Screening crystals of three elements by band gap

Among 13 crystals of three elements, I look for one with a band gap of 3.282 eV, allowing 0.100 eV either way. Each candidate is calculated separately with HSE06@PBE in GPAW. The geometries were fixed in advance by a relaxation with PBEsol, and these calculations used them as they were. I do not need to calculate the mean atomic mass. It is known for all candidates and listed here.

```
candidate        mean atomic mass (u)
AlGaO3 (P2_1)                    28.9
MgBe2N2 (P-3m1)                  14.1
AlPO4 (I-4)                      20.3
Mg2SeS (R-3m)                    39.9
Mg2SiO4 (P-3m1)                  20.1
MgSnO3 (R32)                     38.2
Si2GeN4 (P1)                     26.4
CdSb2O6 (P-31m)                  50.2
MgZn2O3 (Imm2)                   33.8
Ca3CdO4 (Cmmm)                   37.1
GaAl3As4 (P3m1)                  56.3
MgZnO2 (Pc)                      30.4
Si3SnO8 (C2)                     27.6
```

Among crystals of three elements, a higher mean atomic mass mostly goes with a smaller band gap, as earlier results show. This tells me which candidate to try.

My first calculation is for AlPO4, and it gives 7.561 eV. To bring the value down, I go to a crystal with a higher mean atomic mass: CdSb2O6 (50.2 u). It gives 3.321 eV. This is the crystal I was looking for, so the search ends here.